### Finding a crystal with a given mean nearest-neighbour distance among crystals of space group R3

The question is which of 10 crystals of space group R3 has a mean nearest-neighbour distance of 2.14 Å within 0.02 Å. To answer it, we calculate the mean nearest-neighbour distance with PET-OMAD-S in UPET, taking the candidates one by one.

The table below lists the mean atomic mass of every candidate, which is known in advance.

| candidate | mean atomic mass (u) |
|---|---|
| Ag6AsPS6 | 67.53 |
| Ag6BiPS6 | 77.11 |
| Sr3Ga3Si2GeH3 | 50.32 |
| Sc3Al2GaN6 | 28.55 |
| Ag6SbPS6 | 70.88 |
| Ga2InP3 | 57.86 |
| Ba3Al3Si2GeH3 | 52.06 |
| ScAl5N6 | 21.99 |
| Hf3W3BiSb | 177.22 |
| ScBN2 | 20.95 |

For crystals of space group R3, earlier results suggest that the mean atomic mass and the mean nearest-neighbour distance tend to rise together: a higher mean atomic mass mostly comes with a larger mean nearest-neighbour distance. This helps us choose among the candidates.

Beginning with ScAl5N6, we find a mean nearest-neighbour distance of 1.91 Å.

As the last result is too low, we pick Ga2InP3, whose mean atomic mass of 57.86 u is higher, and find 2.38 Å.

A linear estimate from the last two results places the target near a mean atomic mass of 39.54 u. Among those left, Sr3Ga3Si2GeH3 comes closest with 50.32 u, and the calculation gives 2.10 Å.

Since the value is too low, the search turns to a higher mean atomic mass, choosing Ba3Al3Si2GeH3 (52.06 u). It gives 2.14 Å.

Since this is within the tolerance of the target, this crystal is the one we were looking for.